# Which share of Sb replaced by Bi gives the wanted linear thermal expansion coefficient at 300 K for Li3Sb (Fm-3m)

I looked for the share of Sb replaced by Bi at which Li3Sb (Fm-3m) has a linear thermal expansion coefficient at 300 K of 37.98 ×10⁻⁶/K, within 0.10 ×10⁻⁶/K. The runs used PET-OMAD-S in UPET. We can only run it at 0, 33.3, 66.7 and 100 %.

The starting point was 100 %, which gave 38.63 ×10⁻⁶/K. The first run used a setting at one end of the range, and its value was too high. So only settings on one side are left. Next I tried 66.7 %. It gives 37.99 ×10⁻⁶/K. So 66.7 % does it, with 37.99 ×10⁻⁶/K. In total I needed two runs.